Search over pressure for a target lattice parameter c in AgAuSb2 (Cmmm)

The question is at which pressure the lattice parameter c of AgAuSb2 (Cmmm) reaches 9.852 Å, within 0.005 Å. Calculations with LDA in VASP answer it. Runs are available only at 0, 1.5, 3 and 4.5 GPa.

At 0 GPa, the first run gives 9.925 Å. The last result was too high. The next setting was chosen on the side indicated by a known effect. That effect is that pressure usually shortens the lattice parameters. With 1.5 GPa, the value is 9.885 Å. A straight line through the last two runs reaches the target at about 2.7 GPa. The nearest available setting is 3 GPa. It gives 9.854 Å. The target of 9.852 Å is reached within the tolerance. The search ends here after three runs.